# Which value of the biaxial strain in the (100) plane gives ZnCdSeS (Pmm2) the wanted volume per atom

We sought the biaxial strain in the (100) plane at which the volume per atom of ZnCdSeS (Pmm2) reaches 24.560 Å³, within 0.030 Å³. The volume per atom was calculated with r2SCAN in the unnamed plane-wave code. Only 0, +0.75, +1.5 and +2.25 % are available as settings for the runs.

We started at 0 %. This gives 23.930 Å³. It is known that stretching a crystal usually gives it more volume. The result so far was too low, so the next setting was +1.5 %. This gave 24.349 Å³. A straight line through the last two runs reaches the target at about +2.26 %. The nearest available setting is +2.25 %, which gives 24.569 Å³. The result is close enough to 24.560 Å³, so no further runs were needed.